A surface energy of 0.22 J/m², with a tolerance of 0.01 J/m², is to be found among 9 films with (010) faces that contain fluorine. Each candidate is calculated separately with PBE in GPAW.

From earlier calculations, mean nearest-neighbour distance is available for every candidate and is given in the table below.

```
candidate      crystal structure    film  mean nearest-neighbour distance (Å)
CaF2(010)                   Pnma   3.6 Å                                 2.26
CoNiF4(010)                 Cmmm   6.7 Å                                 2.00
Cs4NF(010)                  C2/m   6.8 Å                                 2.70
BaF2(010)                   Pnma   6.2 Å                                 2.56
SrMgF4(010)               Cmc2_1  22.1 Å                                 2.07
YF3(010)                    Pnma  10.4 Å                                 2.23
CaMgF4(010)                 Cmmm  10.7 Å                                 2.07
PtF4(010)                   Fdd2   9.6 Å                                 1.90
Al4As3F3(010)                 Cm   4.0 Å                                 2.04
```

Among films with (010) faces that contain fluorine, surface energy mostly falls as mean nearest-neighbour distance rises according to earlier results. This trend was used to pick the next candidate. The search begins with CoNiF4(010). Its surface energy comes out as 0.44 J/m². To bring the result down, CaF2(010) was tried, having a larger mean nearest-neighbour distance of 2.26 Å. It gives 0.22 J/m². For CaF2(010), 0.22 J/m² is obtained, close enough to 0.22 J/m², so the search ends after two runs.